This record addresses the following question: which of 9 crystals that contain tantalum has a density of states near the Fermi level of 1.15 states/eV per atom, within 0.03 states/eV per atom? The density of states near the Fermi level is calculated for one candidate at a time with PBEsol in VASP 6.6.1.

The mean nearest-neighbour distance of each candidate is known from earlier calculations and is listed below.

```
candidate    structure  mean nearest-neighbour distance (Å)
Ta3Mo2            Fmmm                                 2.72
TaAs       zinc blende                                 2.49
TaRhWMo          F-43m                                 2.72
TaMoC2          P4/mmm                                 2.20
Ta6W              Fmmm                                 2.80
TaW2Si3             Cm                                 2.53
ScTaGa2           Pmm2                                 2.81
TaWSi2          Pmc2_1                                 2.51
TaN              P-62m                                 2.08
```

Among crystals that contain tantalum, a larger mean nearest-neighbour distance has mostly gone with a higher density of states near the Fermi level in earlier results, and the search uses this as a guide.

Calculated first, TaW2Si3 has a density of states near the Fermi level of 0.48 states/eV per atom.

This result is too low. A crystal with a larger mean nearest-neighbour distance is therefore next. This is Ta6W, with a mean nearest-neighbour distance of 2.80 Å. It gives 1.16 states/eV per atom.

With this result the target of 1.15 states/eV per atom is met within the tolerance, and this crystal is therefore the answer.